# Workflow record: Fermi velocity of RhRu3 (Cu3Au type) controlled by biaxial strain in the (110) plane

Runs with PBE in CP2K were made to find the biaxial strain in the (110) plane at which RhRu3 (Cu3Au type) had a Fermi velocity of 5.497 ×10⁵ m/s, within 0.030 ×10⁵ m/s. Only the settings 0, +1, +2 and +3 % were available for the runs.

At 0 %, the first run gave 6.014 ×10⁵ m/s.

A value that was too high came from the first run, which had used the setting at the end of the range. The search therefore continued with +2 % on the only side left, and this run gave 5.680 ×10⁵ m/s.

A linear estimate from the last two runs put the target at about +3.1 %, so the next run was made at the nearest available setting, +3 %. It gave 5.496 ×10⁵ m/s.

The tolerance was met at this point, and the search ended.